### Looking for the right mean nearest-neighbour distance among crystals that contain niobium

Among 11 crystals that contain niobium, we calculate the mean nearest-neighbour distance of one candidate at a time with SevenNet-l3i5 in SevenNet, looking for one within 0.01 Å of 2.13 Å. Here is the known mean atomic mass for each candidate:

<table>
<tr><th>candidate</th><th>mean atomic mass (u)</th></tr>
<tr><td>Sr4NbBiO8 (C2/m)</td><td>56</td></tr>
<tr><td>Ti7NbN8 (C2/m)</td><td>34</td></tr>
<tr><td>KNb2BiO6 (P4/mmm)</td><td>53</td></tr>
<tr><td>NbCo2Rh (P4/mmm)</td><td>78</td></tr>
<tr><td>BaZrNbSnO6 (F-43m)</td><td>54</td></tr>
<tr><td>TaNb5S4O4 (Pm)</td><td>60</td></tr>
<tr><td>K2TaNbO6 (C2)</td><td>45</td></tr>
<tr><td>K2TaNbO6 (I4mm)</td><td>45</td></tr>
<tr><td>NbRuPb2O6 (P4/mmm)</td><td>70</td></tr>
<tr><td>TaNbV2P4 (Cm)</td><td>62</td></tr>
<tr><td>NbSb2O6 (Pbca)</td><td>48</td></tr>
</table>

Previous results give us a rule of thumb for crystals that contain niobium. When their mean atomic mass is higher, their mean nearest-neighbour distance is mostly larger too, and this guides the choice.

First up is TaNbV2P4, and its mean nearest-neighbour distance is 2.45 Å. The result is above the target, so we turn to a crystal with a lower mean atomic mass, namely Ti7NbN8 (34 u), which gives 2.11 Å. The result is below the target, so we turn to a crystal with a higher mean atomic mass, namely K2TaNbO6 (C2) (45 u), which gives 2.13 Å. So this is the crystal we set out to find, and it took three runs to get there.